Tuning of the mean nearest-neighbour distance of Ga4BiSb3 (Pmm2) by share of Ga replaced by Al

The share of Ga replaced by Al at which the mean nearest-neighbour distance of Ga4BiSb3 (Pmm2) reaches 2.668 Å within 0.001 Å is sought. It is determined by PBEsol calculations with VASP. Only 0, 25, 50, 75 and 100 % are supported as settings for new runs.

Starting at 100 %, the result is 2.680 Å. The opening run at the outermost setting gave too high a value. The search was accordingly continued on the only side left, with 75 %, for which 2.672 Å was obtained. Not far enough yet. The next run is made further on, at 25 %, and gives 2.663 Å. A linear estimate from the last two runs puts the target near 53 %. At 50 %, the closest setting available, 2.668 Å is obtained. This is within the tolerance, and the search ends.